**Solving for biaxial strain in the (001) plane at a prescribed density of Mg2C3 (Pnnm)**

We seek the biaxial strain in the (001) plane that brings the density of Mg2C3 (Pnnm) to 2.19 g/cm³, within 0.01 g/cm³, using HSE06 calculations in VASP. Restriction: the setting is limited to -2, -1, 0, +1 and +2 %.

Run 1 (0 %): 2.25 g/cm³.

The value is too high. Given that stretching a crystal usually lowers its density, the appropriate next setting is +2 %. The run with +2 % gives 2.19 g/cm³.

The result lies within the tolerance around the target 2.19 g/cm³. The search stops after two runs.